The mean nearest-neighbour distance of CaPd2Ge2 (I4/mmm) is to reach 2.6528 Å within 0.0010 Å. The biaxial strain in the (001) plane needed is found by calculations with PBEsol in VASP. The available settings are limited to -1.5, 0, +1.5 and +3 %.

First run at 0 % gives 2.6423 Å. As stretching a crystal usually moves its atoms apart, a value that is too low points to +1.5 %. That run gives 2.6532 Å. The search is complete after two runs, as this result lies within tolerance.